Pressure needed to reach a target volume per atom for Nd2FeCoO6 (P4/mmm)

Using VASP 6.6.1 with PBEsol, we look for the pressure at which the volume per atom of Nd2FeCoO6 (P4/mmm) comes to 9.89 Å³, to within 0.03 Å³. At settings other than 0, 5, 10 and 15 GPa, no runs can be done.

Starting at 0 GPa yields 10.56 Å³.

Next is 10 GPa, chosen because pressure lowers the volume per atom and the value so far is too high. It gives 10.06 Å³.

By a linear estimate, the target lies at about 13.4 GPa. Running at the nearest setting, 15 GPa, yields 9.88 Å³.

This falls within the tolerance, so the search for 9.89 Å³ ends with three runs.

Each run named in the text is listed here, earliest first.

| pressure (GPa) | volume per atom (Å³) |
|---|---|
| 0 | 10.56 |
| 10 | 10.06 |
| 15 | 9.88 |